Calculations with HSE06@PBE in GPAW are used to identify which of 11 crystals of space group Cm has a band gap of 1.11 eV, within 0.20 eV. The candidates are treated one at a time. All values refer to crystal structures that had been relaxed with PBE+D3(BJ) in an earlier step. The known mean atomic masses of the candidates are listed in the table below.

```
candidate   mean atomic mass (u)
W4SeS7                      86.6
YBi2SbS6                    82.1
Al6TeSe2S3                  45.3
Mg2BrCl3                    39.1
BiPN2Cl4                    51.2
Mo4Se3S5                    65.1
Ga8Se7S                     71.4
Mo3Se5S                     79.4
Ga5InSe4S2                  70.3
Be2I3Br                     79.8
Al2SeS                      41.2
```

The choice is guided by earlier results for crystals of space group Cm, in which those with a higher mean atomic mass mostly have a smaller band gap.

The first candidate is BiPN2Cl4, whose band gap comes out as 2.14 eV. Since the value is too high, a candidate with a higher mean atomic mass follows, namely Mo4Se3S5 with 65.1 u. The calculation gives 1.15 eV. The search is complete, since this crystal meets the target, 1.11 eV.